## The band gap of GaAgTeSe (Cc) and the biaxial strain in the (001) plane needed to reach a given value

We now ask at which biaxial strain in the (001) plane the band gap of GaAgTeSe (Cc) reaches 0.336 eV, to within 0.005 eV, and we answer this with calculations using PBE in Quantum ESPRESSO. The crystal structures used here had been relaxed beforehand with PBEsol. In answering this, we are restricted to the settings at which a run can be made, namely -2.4, -1.2, 0, +1.2 and +2.4 %.

At -2.4 %, the first calculation gives a value of 0.362 eV. The first run was made at one end of the range of settings, and its value came out too high. Only settings on one side of it are left to try, so we turn next to -1.2 %, which gives 0.336 eV. Since this is within the tolerance of the target, the search ends at this point.